Calculations with GFN1-xTB in tblite were used to find the biaxial strain in the (010) plane at which In8AsP7 (Cm) has a volume per atom of 26.516 Å³, within 0.040 Å³. Runs can only be carried out at the following settings: -3, -2, -1 and 0 %.

First, a run at 0 % was made, giving 26.780 Å³. The run so far gave a value that is too high, and stretching a crystal usually gives it more volume. This points towards −1 %, which was run next and gave 26.494 Å³.

The target of 26.516 Å³ is met within the tolerance, so no further runs were needed. By interpolation between the runs, exactly 26.516 Å³ would be reached at about −0.92 %.